This part records a search among 10 crystals that contain silver for an elastic constant C11 of 146.1 GPa, within 4.0 GPa. Each candidate was calculated on its own with SevenNet-l3i5 in SevenNet 0.13.0. For reference, this table shows the mean nearest-neighbour distance of each candidate from earlier calculations.

| candidate | structure | mean nearest-neighbour distance (Å) |
|---|---|---|
| Cs2AgPBr6 | P4/mmm | 2.88 |
| Ga4AgPt | P4/mmm | 2.64 |
| RbAgBr2 | P-3m1 | 3.11 |
| AlAgTeS | R3m | 2.68 |
| ScAgO2 | R-3m | 2.11 |
| AlAgTe2 | R-3m | 2.90 |
| ScAg | CsCl type | 2.98 |
| Cu2AgAuSn4 | P3m1 | 2.68 |
| CdAgN | P-6m2 | 2.17 |
| CoAg2Ru | Heusler | 2.72 |

Among crystals that contain silver, the earlier calculations mostly pair a larger mean nearest-neighbour distance with a lower elastic constant C11. I applied this rule only to crystals that contain silver when choosing the next candidate. The search began with ScAgO2, which gave an elastic constant C11 of 184.9 GPa. To bring the value down, I turned to a crystal with a larger mean nearest-neighbour distance. That was Ga4AgPt, at 2.64 Å, which gave 87.3 GPa. Following a straight line through the last two results leads to a mean nearest-neighbour distance of about 2.32 Å. I ran CdAgN, the nearest remaining candidate at 2.17 Å, and obtained 94.1 GPa. The search ended with no crystal found. From the rule I followed and the values collected so far, I expected the mean nearest-neighbour distance of the wanted crystal to fall between 2.11 Å and 2.17 Å. No candidate left untried has a mean nearest-neighbour distance in that interval. Of the crystals I did compute, ScAgO2 came closest, with 184.9 GPa.